The task is to pick from 11 crystals of space group Cmm2 one whose minimum direct gap is 1.55 eV, to within 0.08 eV. I run PBEsol calculations in VASP for one candidate after another. Earlier calculations give the volume per atom of each candidate, as listed below.

| candidate | volume per atom (Å³) |
|---|---|
| Ge2SnCO8 | 9.676 |
| MgCdB4H16 | 8.724 |
| Sc3Al3Ga2N8 | 12.051 |
| Sc3In5N8 | 15.003 |
| Ta2MoO8 | 13.804 |
| Hf2GeSnO8 | 11.576 |
| Zr2TiSiO8 | 10.834 |
| Sc3Al3Ga2As8 | 24.682 |
| Zn3CdTe2S2 | 24.743 |
| Ba3ZrTi2O9 | 13.505 |
| MgZn3Se2S2 | 21.614 |

Earlier results for crystals of space group Cmm2 show that those with a larger volume per atom mostly have a smaller minimum direct gap. I use this to choose the next candidate.

For Zr2TiSiO8, my first candidate, I obtain 2.16 eV. The value is too high, so the next candidate is Ta2MoO8, with a larger volume per atom of 13.804 Å³. It yields 1.60 eV. This crystal meets the requirement, and the search ends.